This section identifies which of 15 crystals of space group P2/m has a Fermi velocity of 7.99 ×10⁵ m/s, within 0.20 ×10⁵ m/s. The Fermi velocity is calculated for one candidate at a time with PBEsol in FLEUR MaX-R8.1. A relaxation with PBE preceded these calculations and supplied the crystal structures. The candidates and their previously known mean atomic mass are as follows.

```
candidate	mean atomic mass (u)
Fe2NiPt	91
Ag3Pt	130
Fe2CoPt	91
Fe3Pt	91
Ti2RuMo	73
Fe2CoPd	69
MnFeCo2	57
CoCu2Ag	73
Cu3Pt	96
AlCoCu2	53
W3Mo	162
Ti2SiGe	49
Fe2CoCu	59
TiTaAg2	111
NiPtMo2	111
```

Earlier calculations on crystals of space group P2/m indicate that mean atomic mass and Fermi velocity mostly rise together: a higher mean atomic mass usually accompanies a higher Fermi velocity. The candidates are chosen accordingly.

Calculated first, AlCoCu2 has a Fermi velocity of 3.76 ×10⁵ m/s. A result below the target calls for a crystal with a higher mean atomic mass. The next candidate, Ag3Pt (130 u), gives 7.92 ×10⁵ m/s. With its result inside the tolerance, this crystal is the one sought, and no further candidates are examined.